### Locating the share of Ag replaced by Au at which MgAgSb (half-Heusler) attains a given volume per atom

We seek the share of Ag replaced by Au at which the volume per atom of MgAgSb (half-Heusler) equals 22.54 Å³ to within 0.01 Å³. The calculations use PBEsol as implemented in ABINIT 10.8.3. Runs are limited to 0, 25, 50, 75 and 100 %, and no intermediate settings are available.

A first calculation is made at 100 % and gives 22.44 Å³. At the extreme setting used first, the value was too low. Settings on one side are therefore the only ones left, and 50 % was tried next. It gave 22.54 Å³. The deviation from the target is now within the tolerance. In all, two runs were made.